Which strain along [010] under uniaxial stress sets the uniaxial stress of MoPb2O5 (C2/m) to a given value

Calculations with PET-OMat-S in UPET 0.3.1 were used to find the strain along [010] under uniaxial stress at which the uniaxial stress of MoPb2O5 (C2/m) is 0.89 GPa, within 0.10 GPa. There are no runs outside -2, -1, +1 and +2 %, so intermediate settings cannot be checked.

Starting at -1 % gives -0.53 GPa.
The value so far is too low. Since more stretching needs more tensile stress, the next setting to try is +1 %, which gives 0.49 GPa.
Fitting a line through the last two results puts the target near +1.8 %. I ran the nearest setting, +2 %: 0.93 GPa.
That is within the tolerance of the target, so the search stops here after three runs.